This part looks for a crystal among 14 crystals that contain manganese whose maximum atomic spin moment is 2.36 μB, with a tolerance of 0.09 μB. Candidates are calculated one after the other with PBEsol, using Quantum ESPRESSO. Earlier calculations give the density of states near the Fermi level for every candidate, as shown in the following table.

| candidate | structure | DOS within 0.2 eV of the Fermi level (states/eV per atom) |
|---|---|---|
| MnCrF4 | Cmmm | 0.35 |
| MnCoAg2O4 | I-4m2 | 0.75 |
| MnNi5PdPt | Pmmm | 1.44 |
| Mn2ZnNi4Si | R-3m | 0.62 |
| Mn3N2 | I4/mmm | 0.69 |
| MnCr3Si4 | R3 | 0.92 |
| CaMnPb | P4/nmm | 0.83 |
| MnCdTe2 | P-3m1 | 0.42 |
| VMnO4 | Cmmm | 0.48 |
| MnAlFeAs | P2_1 | 0.60 |
| VMnO3 | R3c | 0.54 |
| MnHgSi | half-Heusler | 0.48 |
| KMnSe2 | R3m | 0.49 |
| MnCoNi5Pt | Pmmm | 1.27 |

Among crystals that contain manganese, the maximum atomic spin moment has mostly been found to decrease as the density of states near the Fermi level becomes higher in earlier results, so this helped decide which candidate to try next.

KMnSe2 is calculated first, with a result of 3.72 μB. Since the result is above the target, a crystal with a higher density of states near the Fermi level is chosen next. This is MnCr3Si4, whose density of states near the Fermi level is 0.92 states/eV per atom, and it gives 1.00 μB. The last two results give a straight line. The target lies at a density of states near the Fermi level of about 0.71 states/eV per atom. Of the candidates left, Mn3N2 is closest (0.69 states/eV per atom). It gives 2.33 μB. This is within the tolerance of the target, so this crystal is the one that was looked for.